This search looks for the strain along [100] under uniaxial stress that brings the minimum direct gap of BN (Fmm2) to 4.43 eV (tolerance 0.01 eV). Calculations use rev-vdW-DF2 in VASP 6.6.1. The available settings are limited to -2.4, -1.2, 0, +1.2 and +2.4 %, and the answer must be sought among these.

We started at 0 % and got 4.50 eV. Too high so far. To see which direction helps, a second run at -2.4 %: 4.56 eV. From a straight line through the two latest results, the target should be near +2.8 %. At +2.4 %, the closest option, the result is 4.43 eV. This falls within the tolerance of the target, and the search ends after three runs.